# HfO2 (P2_1/c): biaxial strain in the (100) plane needed for a chosen volume per atom

This search looks for the biaxial strain in the (100) plane that brings the volume per atom of HfO2 (P2_1/c) to 11.613 Å³, within 0.050 Å³, using PBE in GPAW. We can run at -3, -1.5, 0, +1.5 and +3 %, nothing in between.

The first run, at +3 %, gives 12.283 Å³.

Stretching a crystal usually gives it more volume. With the current value too high, that points to 0 %, which gives 11.831 Å³.

The last two runs give a linear estimate of about −1.4 %. Nearest available: −1.5 %, with 11.606 Å³.

The search ends with this run, as the result lies within the tolerance.